For SrSnO3 (P4/mbm), we look for the biaxial strain in the (001) plane that gives a density of 6.246 g/cm³ within 0.009 g/cm³, using PBE calculations in VASP 6.6.1. Runs are possible only at -2.25, -1.5, -0.75 and 0 %, and the search therefore stays within this set.

We begin with a run at 0 %. It gives 6.122 g/cm³. So far the value is too low. We know that stretching a crystal usually lowers its density. The next run therefore uses −1.5 % and returns 6.242 g/cm³. The value falls within the tolerance. We stop the search.